To find the pressure that gives MnNi (P4/mmm) a density of 8.19 g/cm³ (within 0.03 g/cm³), I ran LAMMPS 22 Jul 2025 with MEAM at several settings. Keep in mind that the settings are limited to 0, 3, 6, 9 and 12 GPa.

The starting point was 0 GPa, which gave 8.07 g/cm³. So far the value is too low. Since pressure raises the density, the next setting should be 6 GPa. It gives 8.35 g/cm³. From the last two runs, a linear estimate gives roughly 2.6 GPa. So I ran 3 GPa, the nearest setting. That gave 8.21 g/cm³. This lies within the tolerance of the target. The search took three runs.